Which of 11 crystals of space group R-3m that contain oxygen has an effective electron mass of 0.33 mₑ, to within 0.01 mₑ? We calculate the effective electron mass with HSE06 in VASP, one candidate at a time. We start from values of minimum direct gap that were already calculated for every candidate:

```
candidate,minimum direct gap (eV)
AlCuO2,4.021
SrCaO2,5.199
LiScO2,5.422
GaCuO2,3.833
Cs2Sn2O3,1.712
InAgO2,2.539
ScAuO2,2.998
CuScO2,3.707
Cs2Pb2O3,2.093
Cs2Ge2O3,1.809
LaCuO2,4.007
```

We let earlier results for crystals of space group R-3m that contain oxygen guide the choice. In those, a larger minimum direct gap mostly came with a larger effective electron mass. Our first candidate, LiScO2, has an effective electron mass of 0.58 mₑ. Too high, then, and so the next candidate should have a smaller minimum direct gap. We take CuScO2 (3.707 eV) and find 0.68 mₑ. For CuScO2, the result went the wrong way despite the rule of thumb. Clearly the minimum direct gap does not decide everything, and the search goes on. Since we are above the target, we choose a crystal with a smaller minimum direct gap. Cs2Sn2O3, at 1.712 eV, gives 0.33 mₑ. This value is within the tolerance, so this crystal is the one we wanted.